We look for the share of Ge replaced by C that gives Si7Ge4Sn (Cm) a lattice parameter a of 14.11 Å, to within 0.09 Å, using PET-OMat-S in UPET. The setup allows runs at 0, 25, 50, 75 and 100 % and at no other settings.

Starting point 100 %. Result: 13.00 Å.

The value from the first run, at an end of the range, is too low. The search therefore continues on the remaining side with 50 %, and the result is 13.83 Å.

From the last two runs a straight line gives roughly 33 %. We take 25 % as the nearest setting. Result: 14.29 Å.

The target of 14.11 Å lies between the results for 25 % and 50 %, which are neighbouring settings, but neither result falls within the tolerance. The closest is 25 %, with 14.29 Å. A straight line between the two results reaches the target at about 35 %. The search ends without a match.